### Effect of pressure on the lattice parameter c of LaAlO3 (R-3c), with a target value in view

I search for the pressure that brings the lattice parameter c of LaAlO3 (R-3c) to 12.86 Å ± 0.01 Å, calculating with PBEsol in Quantum ESPRESSO. Runs are available at 0, 3, 6, 9 and 12 GPa and at no other settings.

I start at 0 GPa and obtain 13.03 Å.

So far the result is too high. Because pressure usually shortens the lattice parameters, the next run used 6 GPa. It gives 12.92 Å.

A straight line through the last two runs reaches the target at about 9.3 GPa. The nearest available setting is 9 GPa, which gives 12.86 Å.

It matches the target of 12.86 Å within the tolerance. Search complete.